Which of the crystals that contain silver has the Young's modulus we want?

The search here runs through 9 crystals that contain silver, looking for a Young's modulus of 26 GPa within 4 GPa. Each candidate is calculated in turn with MACE-MPA-0, using MACE.

For every candidate, the volume per atom is known from previous calculations:

| candidate | structure | volume per atom (Å³) |
|---|---|---|
| AlAgSeS | R3m | 24.19 |
| AgAu3Pd4 | C2/m | 16.62 |
| AlAg2BS4 | I-4 | 19.03 |
| Mg12In2CdAg | I4/mmm | 21.95 |
| Cu2AgPt | P4mm | 14.42 |
| AgMo | WC type | 16.49 |
| CaAg4Sb2 | R-3m | 22.81 |
| Ti6AgIr | Pm-3 | 16.01 |
| Co2AgW | P4/mmm | 13.38 |

Guided by earlier results for crystals that contain silver, the search relies on the finding that those with a larger volume per atom mostly show a lower Young's modulus.

A calculation for Mg12In2CdAg opens the search and yields 43 GPa. Since the value is above the target, CaAg4Sb2 follows, its volume per atom of 22.81 Å³ being larger. It returns 31 GPa. Joining the last two results with a straight line points to a volume per atom of roughly 23.17 Å³. That makes AlAgSeS, with 24.19 Å³, the next choice. It returns 29 GPa. This is the crystal the search was looking for, found after three runs.